### Biaxial strain in the (100) plane and the strain normal to the plane of Ba2TiSnO6 (Pmm2)

This section determines the biaxial strain in the (100) plane at which Ba2TiSnO6 (Pmm2) has a strain normal to the plane of 0.894 %, within 0.200 %, using MACE-MPA-0 in MACE. Runs are restricted to -2.4, -1.2, +1.2 and +2.4 %, and no intermediate settings can be computed.

With the first setting, -2.4 %, the value is 1.664 %. It is known that a crystal that is stretched in a plane usually gets thinner across it. As the current value is too high, the next setting is -1.2 %, and it gives 0.807 %.

That is close enough to 0.894 %, so the search stops after two runs. By interpolation, the value of exactly 0.894 % corresponds to about -1.32 %.